Target: surface energy = 1.8 J/m² ± 0.1 J/m². Candidates: 10 films with (11-20) faces. Method: MACE-MPA-0 in MACE, one candidate per run. The mean nearest-neighbour distance of each candidate is known from earlier calculations and is listed below.

```
candidate        crystal structure    film  mean nearest-neighbour distance (Å)
LuB2(11-20)                 P6/mmm   6.4 Å                                 1.96
NbN(11-20)                 WC type   7.4 Å                                 2.15
GaAs(11-20)               wurtzite   4.0 Å                                 2.45
LiMnS2(11-20)                 R-3m   7.0 Å                                 2.37
NaLi5P2(11-20)                P3m1  10.8 Å                                 2.53
In4AuPt(11-20)                R-3m   7.0 Å                                 2.79
TiTaC2(11-20)                 R-3m   4.6 Å                                 2.12
YSc2AlN4(11-20)                R3m   6.4 Å                                 2.01
Zr3MoN4(11-20)               P-6m2   6.2 Å                                 2.14
NiPdBi2(11-20)               P-3m1   4.2 Å                                 2.62
```

In earlier results for films with (11-20) faces, the surface energy mostly falls as the mean nearest-neighbour distance rises: a larger mean nearest-neighbour distance goes with a lower surface energy. The candidates are chosen accordingly. GaAs(11-20) is calculated first. Its surface energy is 0.5 J/m². The value is below the target, which calls for a smaller mean nearest-neighbour distance. TiTaC2(11-20), at 2.12 Å, gives 3.2 J/m². A straight line through the last two results puts the target at a mean nearest-neighbour distance of about 2.29 Å. Of the crystals left, LiMnS2(11-20) comes nearest, with 2.37 Å, and gives 0.5 J/m². The result falls short of the target. The next candidate has a smaller mean nearest-neighbour distance: Zr3MoN4(11-20) (2.14 Å), giving 1.8 J/m². This is the crystal sought. The search is complete after four runs.